### Finding the share of Ge replaced by Si that gives Ge3N4 (P6_3/m) a target lattice parameter a

Which share of Ge replaced by Si brings the lattice parameter a of Ge3N4 (P6_3/m) to 8.05 Å, within 0.02 Å? The answer is sought with r2SCAN in the unnamed code. Calculations are available only at the following settings: 0, 33.3, 66.7, 83.3 and 100 %.

The search begins at 83.3 %, with a result of 7.68 Å.

The result falls short of the target. A second run at 66.7 %, needed to find the direction, yields 7.77 Å.

From the last two runs, a linear estimate gives about 15 %. The closest available setting, 0 %, yields 8.04 Å.

That falls within the tolerance, which ends the search. It took three runs in total.